Using PBEsol in SIESTA, we search for the strain along [100] under uniaxial stress at which the transverse strain of ZrHf2TiN4 (C2/m) lies within 0.060 % of 0.550 %. In this exercise the calculations can be carried out only at the settings -2, -1, +1 and +2 %, so the answer must be chosen from among these values.

Starting at +2 %, we find −0.541 %. So far the value is too low. Since a crystal that is stretched in one direction usually shrinks across it, the next setting should lie on the side that corrects this, and we therefore try −1 %, which gives 0.288 %.

Drawing a straight line through the last two results, we expect the target near −1.9 %. We therefore run at −2 %, the closest setting available, and obtain 0.578 %. Since this is close enough to the target of 0.550 %, no further runs are needed.